## Screening crystals that contain sulfur for a chosen value of the band gap

Which of 15 crystals that contain sulfur has a band gap of 4.0 eV, within 0.2 eV, is settled here by calculating the candidates one after another with PBEsol+D3(BJ) in Quantum ESPRESSO 7.5. The crystal structures had been relaxed beforehand with r2SCAN. The following table gives the known mean atomic mass of every candidate.

| candidate | structure | mean atomic mass (u) |
|---|---|---|
| Hg6TeSeS4 | P3m1 | 128.20 |
| SrS2 | I4/mmm | 50.58 |
| Cd6TeSeS4 | P3m1 | 84.11 |
| Zn6TeSeS4 | P3m1 | 60.59 |
| Cd2HgTe2S | Imm2 | 118.78 |
| Zn3SeS2 | Imm2 | 56.54 |
| Zn4SeS3 | P-43m | 54.58 |
| ZnCuTeS | R3m | 72.15 |
| Na2SO4 | Fddd | 20.29 |
| Zn4TeSeS2 | P3m1 | 66.53 |
| CaSO4 | Cmcm | 22.69 |
| Na4SeSO8 | F222 | 23.64 |
| SrSeS | Cmmm | 66.22 |
| MgZn2CdS4 | P3m1 | 49.46 |
| La4SeS3O4 | Cm | 66.23 |

Earlier results for crystals that contain sulfur show that those with a higher mean atomic mass mostly have a smaller band gap. This guides the choice among the candidates.

The first candidate is Na2SO4, with a band gap of 5.2 eV. Next comes MgZn2CdS4, chosen for its higher mean atomic mass of 49.46 u because the last result was too high, and it yields 1.5 eV. From a straight line through the last two points, a mean atomic mass of about 29.75 u should meet the target. The nearest candidate left is Na4SeSO8, at 23.64 u, giving 3.9 eV. This crystal is therefore the one that was sought.